Task: find which of 12 films that contain oxygen has an ionisation energy of 7.454 eV, within 0.100 eV. Ionisation energy is calculated one candidate at a time with PBEsol in VASP.

The table lists the band gap of every candidate, taken from earlier calculations.

| candidate | crystal structure | film | band gap (eV) |
|---|---|---|---|
| TaGaO4(110) | I4_1/amd | 9.1 Å | 3.37 |
| Al5InO9(0001) | – | 13 Å, In at the surface | 2.04 |
| SiSnSO3(010) | – | 9 Å, S at the surface | 1.19 |
| MgZn3Hg2O6(100) | C2 | 15.2 Å | 0.44 |
| SiO2(0001) | P3_221 | 12.7 Å | 3.76 |
| Ba2YTaO6(110) | Fm-3m | 6.0 Å | 2.26 |
| LiNbO3(001) | C2/c | 19.6 Å | 2.77 |
| MgZnO2(010) | Pmc2_1 | 16.8 Å | 1.64 |
| Sc2O3(0001) | R-3c | 4.7 Å | 2.51 |
| Y3Al3S2O7(11-20) | – | 8 Å, S at the surface | 3.05 |
| BaTeO3(001) | P2_1/m | 20.3 Å | 2.43 |
| SrCa3O4(11-20) | R-3m | 5.2 Å | 1.41 |

Earlier results for films that contain oxygen mostly pair a larger band gap with a higher ionisation energy. The next candidate is chosen on that basis.

Sc2O3(0001) is calculated first and gives 3.959 eV.

SiO2(0001) follows, chosen for its larger band gap of 3.76 eV. Result: 8.380 eV.

A straight-line estimate gives a band gap of about 3.50 eV. Of the remaining candidates, TaGaO4(110) at 3.37 eV is nearest. Result: 7.622 eV.

A straight line through the last two results puts the target at a band gap of about 3.28 eV. Closest among those left is Y3Al3S2O7(11-20) (3.05 eV), which gives 7.404 eV.

With this result inside the tolerance, this crystal is the answer. The search ends.